Among 8 films that contain lanthanum we look for a crystal whose electron affinity is 2.836 eV to within 0.040 eV. Each candidate is calculated separately with PBEsol, using CP2K. The mean nearest-neighbour distance of each candidate is known from earlier calculations and is listed below.

| candidate | crystal structure | film | mean nearest-neighbour distance (Å) |
|---|---|---|---|
| La2Zn2SbPO2(100) | – | 8 Å, P at the surface | 2.376 |
| LaYS3(11-20) | P3m1 | 9.0 Å | 2.669 |
| LaVO4(110) | I4_1/amd | 5.3 Å | 1.824 |
| LaNbO4(001) | I4_1/a | 8.8 Å | 1.957 |
| La2Zn2BiSbO2(100) | – | 8 Å, Bi at the surface | 2.476 |
| La2Zn2SbAsO2(100) | – | 8 Å, As at the surface | 2.408 |
| LaZnSbO(100) | – | 8 Å, Sb at the surface | 2.462 |
| LaTaO4(010) | P2/c | 17.0 Å | 1.983 |

For films that contain lanthanum, earlier results suggest that a larger mean nearest-neighbour distance usually comes with a smaller electron affinity, so the choice follows that trend.

The search begins with LaYS3(11-20), and the result is 2.721 eV.

A candidate with a smaller mean nearest-neighbour distance should bring the value up. The next one is La2Zn2BiSbO2(100), whose mean nearest-neighbour distance is 2.476 Å, and it gives 2.607 eV.

Against the rule of thumb, La2Zn2BiSbO2(100) lies further from the target than the previous candidate. Factors other than the mean nearest-neighbour distance also play a part. The search continues. Since the value falls short of the target, we turn to a crystal with a smaller mean nearest-neighbour distance, La2Zn2SbPO2(100) (2.376 Å). Its result is 2.116 eV.

The rule of thumb fails for La2Zn2SbPO2(100), whose result moved away from the target. The mean nearest-neighbour distance is a guide, not a complete description, and further candidates are needed. Since the value falls short of the target, we turn to a crystal with a smaller mean nearest-neighbour distance, LaTaO4(010) (1.983 Å). Its result is 2.844 eV.

This crystal is the one sought, and the search ends.